This section determines, by calculation with PBE in the unnamed code, the biaxial strain in the (110) plane that gives Y2ScInN4 (I4/mmm) a density of 5.914 g/cm³ to within 0.020 g/cm³. At settings other than -2, -1, 0, +1 and +2 %, no runs could be done.

A first run is made at +2 %. It gives 5.822 g/cm³. It is known that stretching a crystal usually lowers its density. With the current value too low, the search therefore moves to 0 %, where the result is 5.997 g/cm³. By a linear estimate based on the last two runs, the target lies at about +0.9 %. The next run is therefore at +1 %, with the result 5.909 g/cm³. Since this value satisfies the tolerance, the search terminates after three runs.

The following table records each run in the sequence in which it was made.

| strain (%) | density (g/cm³) |
|---|---|
| 2 | 5.822 |
| 0 | 5.997 |
| 1 | 5.909 |